This section searches for the pressure that gives Co2NiRuSi8 (C2/m) a lattice parameter a of 12.57 Å, within 0.01 Å, using PBEsol in CP2K 2026.2. Only the settings 0, 3, 6, 9 and 12 GPa can be used for runs.

The first run, at 3 GPa, gives 12.69 Å. So far the result is too high, and pressure usually shortens the lattice parameters. The search therefore moves to 9 GPa, on the side that corrects this, and obtains 12.57 Å. The result is within the tolerance, which ends the search.